Strain along [11-20] under uniaxial stress required for a target uniaxial stress in LaScB2O6 (R-3)

At which strain along [11-20] under uniaxial stress does LaScB2O6 (R-3) have a uniaxial stress of 2.2 GPa, within 0.2 GPa? This is determined with MACE-MPA-0 calculations in MACE 0.3.16. Calculations can be set up at -1.5, -0.75, +0.75 and +1.5 % and at no other settings.

The search begins at -0.75 %, with a result of -1.0 GPa. More stretching needs more tensile stress. As the value is too low, +0.75 % is the next setting to try. It gives 1.1 GPa.

A straight-line estimate gives about +1.54 %. The nearest setting, +1.5 %, yields 2.2 GPa. With this result inside the tolerance, the search ends. It took three runs.